## Exercise: matching an elastic constant C13 within a set of crystals that contain hafnium

Among 11 crystals that contain hafnium, we search for one with an elastic constant C13 of 71.13 GPa within 5.00 GPa, calculating each candidate separately with MACE-MPA-0 in MACE 0.3.16. Here are the candidates together with their volume per atom, taken from earlier calculations.

```
candidate	volume per atom (Å³)
HfCoB (P-62m)	11.74
HfZnO3 (R-3c)	12.06
SrCaHf2O6 (P4/mmm)	14.00
HfFe (WC type)	16.53
HfW2Mo3C6 (P3m1)	10.68
Hf2Mo3N5 (I4/mmm)	11.08
HfCrC2 (R-3m)	10.17
SrHfSi3O9 (P-6c2)	14.01
HfAg2PbO4 (P-3m1)	16.23
Zr3HfRu2N6 (P-3m1)	11.72
Hf2CrCN2 (I4/mmm)	10.76
```

Earlier results for crystals that contain hafnium show that those with a larger volume per atom mostly have a lower elastic constant C13. This guides the choice of the next candidate.

1. For Hf2Mo3N5, the first candidate, the result is 173.92 GPa.
2. To bring the value down, HfAg2PbO4 is calculated (volume per atom 16.23 Å³, larger): 77.70 GPa.
3. Too high, then. Next is HfFe, whose volume per atom of 16.53 Å³ is larger, and it yields 74.44 GPa.

This is the crystal we were looking for, so the search ends.